Using the unnamed code with PBEsol, several runs were made to find the biaxial strain in the (001) plane at which SiPbO3 (cubic perovskite) has a mean nearest-neighbour distance of 1.987 Å, allowing a difference of 0.003 Å. Calculations can only be carried out at the following settings: -4.5, -3, -1.5 and 0 %.

The first run, at 0 %, gives 2.006 Å. At this stage the value is too high. Since stretching a crystal usually moves its atoms apart, the search moved to −1.5 %, and the calculation there gave 1.988 Å. The result is within the tolerance, so the search is complete after two runs.